**Choice of a crystal with a prescribed minimum direct gap from crystals of three elements**

I searched 11 crystals of three elements for a minimum direct gap of 1.427 eV within 0.200 eV. The minimum direct gap of each candidate was computed individually with HSE06@PBE in GPAW. I took the structures from an earlier relaxation with PBE.

The following table gives the known mean atomic mass for every candidate.

| candidate | structure | mean atomic mass (u) |
|---|---|---|
| AlInO3 | I4/mcm | 38 |
| Al2GaSb3 | Imm2 | 81 |
| Li2ClF | P4/mmm | 17 |
| BiAsO4 | I4_1/a | 58 |
| BaZrO3 | cubic perovskite | 55 |
| YGa3N4 | Pm | 44 |
| Al5As2P3 | Imm2 | 38 |
| Cd6Te5Se | P31m | 116 |
| HfSO | P2_13 | 76 |
| TlAgSe | Pnma | 130 |
| ZnHF | half-Heusler | 28 |

For crystals of three elements, earlier results indicate that the minimum direct gap is mostly smaller where the mean atomic mass is higher. I chose the candidates accordingly. A first calculation for AlInO3 gave 1.946 eV. This is too high, so I turned to a crystal with a higher mean atomic mass: BaZrO3, whose mean atomic mass is 55 u. It gave 5.248 eV. BaZrO3 did not follow the expected trend, and its result lies further from the target. Factors other than the mean atomic mass evidently play a part. With the result too high, a higher mean atomic mass was called for, and Cd6Te5Se (116 u) came next, giving 1.213 eV. To bring the value up, I chose Al2GaSb3, whose mean atomic mass is lower at 81 u. Its result was 1.335 eV. That places the crystal within the tolerance, and the search among the candidates ended there.